## MoS2 (single layer): strain along a shortest lattice vector under uniaxial stress for a specified electron affinity

At which strain along a shortest lattice vector under uniaxial stress does MoS2 (single layer) have an electron affinity of 4.586 eV, within 0.010 eV? This is determined with r2SCAN calculations in VASP 6.6.1. Permitted settings for the runs are -1.5, 0, +1.5 and +3 %. Intermediate values are not available.

At 0 %, the result is 4.394 eV. The result falls short of the target. A second run at -1.5 %, to find the direction, gives 4.293 eV. A linear estimate from the last two runs puts the target at about +2.9 %. The run at +3 %, the closest setting, gives 4.580 eV. With this result inside the tolerance, the search ends. It took three runs.